### Target minimum direct gap of KTaO3 (cubic perovskite): scan over biaxial strain in the (001) plane

At which biaxial strain in the (001) plane does the minimum direct gap of KTaO3 (cubic perovskite) come to 3.984 eV, within 0.020 eV? Runs with G0W0@PBE in ABINIT were made to find out. These calculations used structures relaxed previously with r2SCAN. Only the settings -2.4, -1.2, 0, +1.2 and +2.4 % were available for the runs.

The run at 0 % came first and gave 4.113 eV. Too high so far. One run alone could not show the direction, and a second was made at +1.2 %, with 4.028 eV.

The direction was right but the step too short. The next run, at +2.4 %, gave 3.928 eV. Neither +1.2 % nor +2.4 %, adjacent among the available settings, gave a result within the tolerance, although 3.984 eV lay between their results. Interpolating linearly between the two suggested about +1.7 %. The better result came from +1.2 %, with 4.028 eV.